10 crystals of four elements. Looking for a Debye temperature of 305.36 K (within 20.00 K). One calculation per candidate, SevenNet-0 in SevenNet. The table lists the mean nearest-neighbour distance for each candidate. These values come from earlier calculations.

```json
[
  {"candidate": "Mg2Ge2AsP3 (C2)", "mean nearest-neighbour distance (Å)": 2.42},
  {"candidate": "Ba3Cd3SiGe2 (R32)", "mean nearest-neighbour distance (Å)": 3.01},
  {"candidate": "Hf2VCN2 (P-3m1)", "mean nearest-neighbour distance (Å)": 2.21},
  {"candidate": "Ti2SiSnO8 (Pmmm)", "mean nearest-neighbour distance (Å)": 1.92},
  {"candidate": "Li2Ga2TeSe3 (C2)", "mean nearest-neighbour distance (Å)": 2.50},
  {"candidate": "Th2SiGeTe2 (P4/mmm)", "mean nearest-neighbour distance (Å)": 3.08},
  {"candidate": "SiGeSn2O8 (Immm)", "mean nearest-neighbour distance (Å)": 1.88},
  {"candidate": "Th4SeS3O4 (I4mm)", "mean nearest-neighbour distance (Å)": 2.62},
  {"candidate": "Zn2SiSnO6 (P2_1/c)", "mean nearest-neighbour distance (Å)": 1.89},
  {"candidate": "TiNbMoN3 (P3m1)", "mean nearest-neighbour distance (Å)": 2.14}
]
```

Among crystals of four elements, earlier results link a larger mean nearest-neighbour distance to a lower Debye temperature in most cases. The choice follows this.

Began with Li2Ga2TeSe3, which gives 190.05 K. Under target, so smaller mean nearest-neighbour distance next. Candidate Hf2VCN2, mean nearest-neighbour distance 2.21 Å. Result: 365.25 K. Linear estimate: mean nearest-neighbour distance near 2.31 Å. Nearest remaining candidate is Mg2Ge2AsP3, at 2.42 Å. Got 286.16 K. This crystal is the one we wanted. Search done after three runs.